### Search among gallium vacancies for a crystal with a given defect formation energy

Which of 13 gallium vacancies has a defect formation energy of 1.5 eV, within 0.3 eV? I calculate the defect formation energy candidate by candidate with SevenNet-0 in SevenNet.

From earlier calculations I already have the outward shift of the neighbours for every candidate:

\begin{tabular}{lrrr}
\hline
candidate & crystal structure & defect & mean outward shift of neighbours (Å) \\
\hline
Ga3Co2Ir & P4/mmm & Ga vacancy (next to 8 Co and 6 Ga), cell of 23 atoms & 0.0 \\
AlGa2InO6 & R3 & Ga vacancy (site 2 of 2), cell of 39 atoms & 0.2 \\
GaIn3N4 & P-43m & Ga vacancy, cell of 31 atoms & 0.3 \\
Ga5SbAs4 & R3m & Ga vacancy (site 3 of 5), cell of 29 atoms & -0.3 \\
CaGa2Sb2 & R-3m & Ga vacancy, cell of 34 atoms & -0.3 \\
GaAlAs2 & Cm & Ga vacancy (site 1 of 2), cell of 31 atoms & -0.3 \\
Lu3GaO6 & R-3 & Ga vacancy (site 2 of 2), cell of 39 atoms & 0.2 \\
GaAs & zinc blende & Ga vacancy, cell of 31 atoms & -0.3 \\
Ga4In2Sb5As & Pm & Ga vacancy (site 2 of 4), cell of 23 atoms & -0.2 \\
AlGaIn2N4 & I-4 & Ga vacancy, cell of 31 atoms & 0.2 \\
GaB3P4 & P-43m & Ga vacancy, cell of 31 atoms & -0.3 \\
Ga8Se5S3 & – & Ga vacancy (site 1 of 8), sheet, cell of 31 atoms & -0.3 \\
YGa5Co & P4/mmm & Ga vacancy (12-fold site), cell of 27 atoms & 0.0 \\
\hline
\end{tabular}

Earlier results for gallium vacancies show that those with a larger outward shift of the neighbours mostly have a higher defect formation energy. I use this to guide the choice of the next candidate.

The first candidate is the Ga vacancy in GaB3P4, which gives 0.7 eV.

Since the result falls short of the target, I choose the Ga vacancy in Ga4In2Sb5As, with a larger outward shift of the neighbours of -0.2 Å. It yields 1.4 eV.

This is the crystal sought. The search is complete.